**Searching crystals that contain zinc for a chosen effective hole mass**

We search 13 crystals that contain zinc for one with an effective hole mass of 1.4 mₑ, within 0.1 mₑ. One candidate at a time is calculated with r2SCAN in GPAW. From earlier calculations, the minimum direct gap of every candidate is already known:

```json
[
  {"candidate": "ZnSe", "structure": "wurtzite", "minimum direct gap (eV)": 1.961},
  {"candidate": "ZnGe3O7", "structure": "C2", "minimum direct gap (eV)": 2.953},
  {"candidate": "ZrZnN2", "structure": "P3m1", "minimum direct gap (eV)": 3.106},
  {"candidate": "ZnSiSbAs", "structure": "I2_12_12_1", "minimum direct gap (eV)": 0.713},
  {"candidate": "Mg5ZnO6", "structure": "P31m", "minimum direct gap (eV)": 3.706},
  {"candidate": "ZnIn4CdSe8", "structure": "C2", "minimum direct gap (eV)": 1.423},
  {"candidate": "RbZn2BCl2O3", "structure": "R32", "minimum direct gap (eV)": 4.765},
  {"candidate": "ZnSnN2", "structure": "Pna2_1", "minimum direct gap (eV)": 0.550},
  {"candidate": "Zn5CdS6", "structure": "P3m1", "minimum direct gap (eV)": 2.140},
  {"candidate": "ZnCd2HgTe4", "structure": "P3m1", "minimum direct gap (eV)": 0.740},
  {"candidate": "Zn5SeS4", "structure": "Imm2", "minimum direct gap (eV)": 2.388},
  {"candidate": "SrCa3Zn2P4", "structure": "Amm2", "minimum direct gap (eV)": 0.725},
  {"candidate": "ZnSiAsP", "structure": "Cc", "minimum direct gap (eV)": 1.432}
]
```

To decide which candidate to try, we use what is known about crystals that contain zinc. Earlier results show that those with a larger minimum direct gap mostly have a larger effective hole mass. The first candidate is ZrZnN2. Its effective hole mass comes out as 0.5 mₑ. To raise the result, we choose a larger minimum direct gap. The candidate RbZn2BCl2O3 (4.765 eV) gives 2.0 mₑ. Linear estimate from the last two results: minimum direct gap about 4.101 eV. The nearest remaining candidate, Mg5ZnO6 at 3.706 eV, gives 1.4 mₑ. No further crystals need to be checked, because this result is within the tolerance. This crystal is the one that was looked for.